# Electron affinity among films that contain chlorine

In this part we want to find which of 13 films that contain chlorine has an electron affinity of 6.7 eV, within 0.2 eV. The electron affinity is calculated for one candidate at a time with LDA in GPAW.

We start from the band gaps of the candidates, which were calculated before:

```
candidate       crystal structure                     film  band gap (eV)
Cs2SnCl6(111)               Fm-3m                   11.5 Å          2.587
Ba2PCl(11-20)                R-3m                    4.6 Å          1.222
CsLiGeCl6(111)                  –  11 Å, Li at the surface          1.738
Li2LuCl5(100)                I4/m                   12.1 Å          3.203
CsAg2Cl3(110)                   –   8 Å, Ag at the surface          0.447
K2ICl(11-20)                 R-3m                    6.8 Å          3.505
CsICl2(11-20)                R-3m                   12.0 Å          2.022
KAuCl4(100)                I4/mcm                   10.6 Å          1.420
Cs2ICl(10-10)                R-3m                   10.1 Å          3.090
YClO(101)                  P4/nmm                   13.2 Å          4.159
CsCl(110)               CsCl type                   16.8 Å          4.583
TiBrCl(101)                P4/nmm                   10.8 Å          0.271
Cs2GeCl6(111)               Fm-3m                    5.7 Å          2.308
```

Earlier results for films that contain chlorine show that those with a larger band gap mostly have a smaller electron affinity. We used this to guide which candidate to try.

First we calculated Li2LuCl5(100): 4.2 eV. The result is too low. KAuCl4(100), with a band gap of 1.420 eV, is a candidate with a smaller band gap, and it gives 5.7 eV. This is lower than we want, so we went to CsAg2Cl3(110), whose band gap of 0.447 eV is smaller. We get 6.7 eV. This crystal fits the target of 6.7 eV, and the search ends after three runs.